Among 14 crystals that contain aluminium, the aim was to find one with a longitudinal speed of sound of 5.96 km/s within 0.20 km/s. The longitudinal speed of sound was calculated for one candidate at a time with MACE-MPA-0 in MACE. Values of the mean nearest-neighbour distance from earlier calculations are given for all candidates in the table that follows.

```
candidate     structure  mean nearest-neighbour distance (Å)
ZnAl4Ni            I422                                2.544
Zr6AlSnC2         Fm-3m                                2.457
Al2CoRu            I4mm                                2.518
Sc3Al3Ga2N8          Pm                                1.946
Al2AgAu             P-1                                2.637
Al2In6Sb5As3         C2                                2.649
Ti4AlN5            R-3m                                2.083
Al5Ga3Au4         P-43m                                2.630
AlGaIn2P4         P-42m                                2.449
MnAl2Re3           Amm2                                2.567
Al5SbAs5P            Cm                                2.459
La3AlN            Pm-3m                                2.739
AlFe2Cu            Pmmm                                2.512
Zn2Al7            P-31m                                2.830
```

Among crystals that contain aluminium, earlier results showed that the longitudinal speed of sound was mostly lower where the mean nearest-neighbour distance was larger, and candidates were chosen accordingly.

1. For Al2AgAu, the first crystal calculated, the result was 3.94 km/s.
2. The value was below the target. A crystal with a smaller mean nearest-neighbour distance, AlGaIn2P4 at 2.449 Å, was calculated next and yielded 5.77 km/s.

With this result, the crystal that was looked for had been found.